**The effective hole mass of crystals of space group R3m: finding a match to a target**

The task: find which of 8 crystals of space group R3m reaches an effective hole mass of 0.39 mₑ, within 0.02 mₑ, calculating one candidate at a time with r2SCAN in VASP. Before these calculations, all structures had been relaxed with LDA.

Earlier calculations give the band gap of each candidate:

| candidate | band gap (eV) |
|---|---|
| Si4GeC5 | 1.524 |
| MgZnSe2 | 2.413 |
| ZrSnPb2O6 | 3.504 |
| Zn2Cd2TeSe3 | 0.376 |
| AlGa4As3P2 | 1.479 |
| Ga5AsP4 | 1.580 |
| HfSi4GeN8 | 2.125 |
| Zn2Cd2Te3Se | 0.763 |

Among crystals of space group R3m, a larger band gap mostly goes with a larger effective hole mass, according to earlier results. The search uses this.

The first result, for Zn2Cd2Te3Se, is 0.22 mₑ. That is too low, so a crystal with a larger band gap comes next: AlGa4As3P2, with 1.479 eV. It gives 0.20 mₑ. Moving to AlGa4As3P2 took the result away from the target, so the band gap is only a rough guide. The search goes on. Since the value is too low, MgZnSe2 is tried next because of its larger band gap of 2.413 eV. Its result is 0.38 mₑ. This crystal is the one looked for, found after three runs.